At which pressure does the density of CoIrGe (P6_3/mmc) come to 14.284 g/cm³, within 0.030 g/cm³? The question was answered with PET-MAD-S 1.6 calculations carried out in UPET 0.3.1. Runs are available at 0, 3, 6 and 12 GPa and at no other settings, which means the setting in question can only be one of these.

Starting at 0 GPa, the calculation gives 14.103 g/cm³. It is known that pressure raises the density. With the current value too low, this pointed the search toward 6 GPa, and the run there gave 14.445 g/cm³. A linear estimate from the last two results places the target near 3.2 GPa. The closest setting available is 3 GPa, where the value is 14.278 g/cm³. Since the value is within the tolerance, the search ends at this run, having used three runs in total.